## Biaxial strain in the (100) plane needed for a chosen density in Ta5NbC3 (Cm)

At which biaxial strain in the (100) plane does the density of Ta5NbC3 (Cm) reach 14.12 g/cm³, within 0.03 g/cm³? Calculations with PET-MAD-S 1.6 in UPET 0.3.1 are used to find out. The available settings are limited to -3, -2, -1 and 0 %.

We start at 0 %, which gives 13.75 g/cm³. So far the result is too low, and stretching a crystal usually lowers its density. That points to -2 %, and the run there gives 14.12 g/cm³. That is within tolerance of the target, so the search stops here after two runs.